Which of 8 crystals that contain tin has a minimum direct gap of 3.77 eV, within 0.09 eV? The minimum direct gap is calculated with PBE in GPAW, one candidate at a time. In the following table, the formation energy known from earlier calculations is shown for each candidate.

<table>
<tr><th>candidate</th><th>structure</th><th>formation energy (eV/atom)</th></tr>
<tr><td>Si3Ge2SnN8</td><td>C2</td><td>−0.32</td></tr>
<tr><td>ZrTiSn2O8</td><td>I-4</td><td>−2.32</td></tr>
<tr><td>ZrMn2SnO6</td><td>R3</td><td>−2.00</td></tr>
<tr><td>PtSnSe4</td><td>Imma</td><td>−0.38</td></tr>
<tr><td>V4Co4Si3Sn</td><td>P-43m</td><td>−0.42</td></tr>
<tr><td>ZnSnTeSe</td><td>R3m</td><td>−0.33</td></tr>
<tr><td>SnPbB2O6</td><td>R-3</td><td>−1.96</td></tr>
<tr><td>SnPb3F10</td><td>Pmmm</td><td>−2.28</td></tr>
</table>

For crystals that contain tin, a smaller minimum direct gap has mostly been found together with a higher formation energy in earlier results, and candidates are chosen on this basis. Starting with Si3Ge2SnN8, the result is 2.22 eV. Since the result is too low, a lower formation energy is required. The candidate SnPbB2O6 (−1.96 eV/atom) gives 3.78 eV. The crystal looked for is thus identified, its result matching the target of 3.77 eV.